# Worked example: tuning the mean nearest-neighbour distance of ScInCdO4 (R3m) through the pressure

For ScInCdO4 (R3m), we look for the pressure at which the mean nearest-neighbour distance comes to 2.0759 Å, allowing a deviation of 0.0020 Å. Each run uses PBEsol in SIESTA 5.4.2. Calculations are available only at the following settings: 0, 2.5, 5, 7.5 and 10 GPa.

A first calculation at 0 GPa returns 2.1098 Å.

Recall that pressure usually brings the atoms closer together. The value so far being too high, the next run takes 5 GPa, and the result is 2.0861 Å.

Next, a straight line through the two latest points suggests about 7.2 GPa. The nearest available choice, 7.5 GPa, yields 2.0755 Å.

This is within the tolerance, so the search ends.